## Which share of S replaced by Se gives Sb2S3 (single layer) the wanted mean nearest-neighbour distance

The question is at which share of S replaced by Se the mean nearest-neighbour distance of Sb2S3 (single layer) reaches 2.5502 Å, within 0.0070 Å. I answered it with LDA calculations in VASP. The available settings for runs are 0, 16.7, 50, 83.3 and 100 %, and no others.

I started at 16.7 %, which gives 2.5093 Å.

Since the result is too low and a single run shows no direction, I ran 83.3 % next. It gives 2.6022 Å.

A linear estimate through the last two runs gives about 46 %. 50 % is the nearest setting there, with 2.5526 Å.

This meets the target of 2.5502 Å within the tolerance, and the search stops after three runs.